The biaxial strain in the (0001) plane at which In4Se3S (P3m1) reaches a given density

The runs below search for the biaxial strain in the (0001) plane that gives In4Se3S (P3m1) a density of 5.303 g/cm³, allowing 0.020 g/cm³ either way. They were done with MACE-MPA-0+D3(BJ) in MACE 0.3.16. The settings covered by the runs are -2, -1, 0, +1 and +2 %. No other settings can be checked with this data.

The search starts at 0 %, where the result is 5.128 g/cm³. The current value is too low, and stretching a crystal usually lowers its density. The search therefore moves to -1 %, which gives 5.209 g/cm³.

From a straight line through the last two points, the target lies at about -2.2 %. The run at -2 %, which is closest to that, gives 5.293 g/cm³. With 5.293 g/cm³ at -2 %, the target of 5.303 g/cm³ is reached after three runs.